# Search over share of Ca replaced by Ba for a target mean nearest-neighbour distance of CaClF (P4/nmm)

At which share of Ca replaced by Ba does the mean nearest-neighbour distance of CaClF (P4/nmm) come to 2.5435 Å? The tolerance is 0.0100 Å. Runs are done with PET-MAD-S 1.6 in UPET. The available settings are 0, 25, 50, 75 and 100 %. No others can be run.

Run 1, at 100 %: 2.8448 Å. Run one was at an extreme setting. The value was above the target. Only one direction is left to search. 50 % was tried next. Result: 2.6446 Å. Drawing a straight line through the two latest runs points to about 25 %. So the next run is at 25 %, which gives 2.5919 Å. By a straight line through the last two results, the target lies near 2 %. 0 % is the closest setting available. It yields 2.5501 Å. This is close enough. The search is complete after four runs.